Which share of Hf replaced by Zr gives HfO2 (P2_1/c) a density of 5.8 g/cm³, within 0.2 g/cm³? This is found by calculation, with PBEsol in the unnamed plane-wave code. The available settings are 0, 25, 50, 75 and 100 %, and no others.

First run at 25 %: the result is 9.1 g/cm³. That is too high, and one run does not show which way to go. A second run at 0 % gives 10.2 g/cm³. That moved away from the target, so the search turns back to 50 %. It gives 8.0 g/cm³. The last step went the right way but not far enough. Next is 75 %, which gives 6.9 g/cm³. Still short of the target, so the search continues in the same direction to 100 %, giving 5.9 g/cm³. This is close enough, and the search ends.